We look for the pressure that gives BP (wurtzite) a band gap of 1.140 eV, within 0.008 eV, using r2SCAN+rVV10 calculations in VASP. Runs can only be set up at the following settings: 0, 1.5, 3 and 6 GPa.

The search begins at 3 GPa, which gives 1.058 eV.

The value is too low. One run alone does not tell the direction, so we try 6 GPa next and get 0.982 eV.

The last two runs, joined by a straight line, point to about -0.2 GPa. At 0 GPa, the nearest setting available, the result is 1.138 eV.

With this, the result is within the tolerance and we stop after three runs.

All the runs from this section are collected in the following table, in the order they were carried out.

| pressure (GPa) | band gap (eV) |
|---|---|
| 3 | 1.058 |
| 6 | 0.982 |
| 0 | 1.138 |